### A crystal with the wanted band gap among crystals of two elements

Goal: among 9 crystals of two elements, find one with a band gap of 3.7 eV (tolerance 0.1 eV). Each candidate is calculated separately in VASP at the HSE06 level. Relaxation of the structures was done separately, with PBEsol, before the runs listed here. Already available for all candidates is the mean atomic mass:

\begin{tabular}{lrr}
\hline
candidate & structure & mean atomic mass (u) \\
\hline
TiTe & NiAs type & 87.7 \\
Si3Ge & P-6m2 & 39.2 \\
Si2Ge & P3m1 & 42.9 \\
Si3Sn & P-4m2 & 50.7 \\
SiO2 & Cmcm & 20.0 \\
HgTe & wurtzite & 164.1 \\
SiGe5 & P2/m & 65.2 \\
BiSb & rock salt & 165.4 \\
MgSe & wurtzite & 51.6 \\
\hline
\end{tabular}

Among crystals of two elements, a higher mean atomic mass mostly goes with a smaller band gap, according to earlier results. The choice follows this.

First candidate: BiSb, with a band gap of 0.0 eV. To bring the value up, TiTe is chosen (mean atomic mass 87.7 u, lower). Result: 0.0 eV. The result lies below the target. The next candidate therefore has a lower mean atomic mass: SiO2, at 20.0 u, which gives 7.2 eV. Drawing a straight line through the two latest points gives a mean atomic mass of roughly 52.9 u. MgSe, with 51.6 u, is nearest and yields 3.7 eV. This crystal fits the target, and the search ends after four runs.